A survey of crystals that contain lithium in search of a wanted maximum zone-centre phonon frequency without LO shift

To find a crystal among 16 crystals that contain lithium whose maximum zone-centre phonon frequency without LO shift is 670.46 cm⁻¹, within 10.00 cm⁻¹, we run PBE calculations in VASP for one candidate at a time.

Earlier calculations give the volume per atom for every candidate, as listed in the following table.

| candidate | structure | volume per atom (Å³) |
|---|---|---|
| LiHf | WC type | 20.734 |
| LiAlSe2 | R3m | 23.761 |
| LiInS2 | I-42d | 23.322 |
| LiZnPt2 | P4/mmm | 13.729 |
| Li3Cd | Fm-3m | 18.313 |
| LiCo3C | Pm-3m | 10.308 |
| LiScO2 | P-6m2 | 11.622 |
| Li2Te | antifluorite | 23.042 |
| KLi2AuO2 | I4mm | 14.914 |
| KLi4Ag3S4 | P-43m | 19.777 |
| LiNbO3 | cubic perovskite | 12.356 |
| Li6BrClO2 | P4/mmm | 12.199 |
| Li2MoSnO6 | R3 | 10.712 |
| Li6ZnO4 | P4_2/nmc | 9.178 |
| Ca2Li2Mg2O5 | P-3m1 | 10.855 |
| Na2LiInP2 | P-4m2 | 20.965 |

In earlier results for crystals that contain lithium, the volume per atom and the maximum zone-centre phonon frequency without LO shift mostly move in opposite directions, those with a larger volume per atom having a lower maximum zone-centre phonon frequency without LO shift. We follow this trend in choosing. A first calculation for KLi2AuO2 yields a maximum zone-centre phonon frequency without LO shift of 579.35 cm⁻¹. That falls short, so a crystal with a smaller volume per atom is next. For Li6BrClO2, with a volume per atom of 12.199 Å³, we find 546.22 cm⁻¹. With Li6BrClO2 the result moved away from the target, so the volume per atom does not account for everything. Since the result is too low, we move to Li6ZnO4, whose volume per atom of 9.178 Å³ is smaller. Its result is 668.15 cm⁻¹. This settles the question: Li6ZnO4 gives 668.15 cm⁻¹, close enough to 670.46 cm⁻¹, after three runs.